## Setting the pressure to reach a wanted lattice parameter a for InP (zinc blende)

The task: find the pressure at which InP (zinc blende) has a lattice parameter a of 5.87 Å, give or take 0.01 Å. Each trial is a Vashishta calculation run in LAMMPS. For this exercise, a calculation can be done at 0, 2, 4 and 8 GPa, but not in between or beyond these values.

The first run, at 4 GPa, gives 5.78 Å. With the result too low, we use a piece of physics: pressure usually shortens the lattice parameters. That puts the next setting at 2 GPa, and the calculation gives 5.82 Å. A straight line through the last two runs reaches the target at about −0.5 GPa. The nearest available setting is 0 GPa, and it gives 5.87 Å. That is close enough. The setting 0 GPa gives 5.87 Å, and the target of 5.87 Å is met after three runs.